At which pressure does the density of TaAlGe2O6 (P4/mmm) come to 6.5 g/cm³? We accept results within 0.1 g/cm³. The calculations use PBEsol in VASP 6.6.1. Only the following settings are possible for the runs: 0, 5, 10 and 20 GPa.

The first run is at 20 GPa. It gives 7.1 g/cm³. It is known that pressure raises the density. The current value is too high, so the next setting was 5 GPa. This run gave 6.7 g/cm³. A straight line through the last two runs reaches the target at about −2.5 GPa. The nearest setting we can use is 0 GPa. It gives 6.5 g/cm³. That is close enough to the target of 6.5 g/cm³. The search stops here.